Calculations with r2SCAN in VASP 6.6.1 are used to find the strain along [010] under uniaxial stress at which the density of WMo3 (Cmmm) matches 12.476 g/cm³, with a tolerance of 0.009 g/cm³. Runs were possible at -4.5, -3, -1.5 and 0 % only, and the discussion below is confined to these settings.

The first calculation, at 0 %, gives 12.412 g/cm³. At -1.5 %, the calculation gives 12.481 g/cm³. This setting was selected because the preceding value was too low and because stretching a crystal usually lowers its density. With this result, the target of 12.476 g/cm³ is met within the tolerance, and the search concludes after two runs.